For Sn3Se4S2 (single layer), we search for the biaxial strain in its plane that gives a minimum direct gap of 0.907 eV, within 0.005 eV, using PBE as implemented in FLEUR. The calculations start from structures relaxed with PBEsol. We compute this quantity only at -0.8, 0, +0.8 and +1.6 %.

Starting at 0 %, we obtain a value of 0.880 eV. A second run at +0.8 % gives 0.910 eV. It is needed because the first value is too low and one run does not show which way to move. The result meets the tolerance, and no further runs are needed.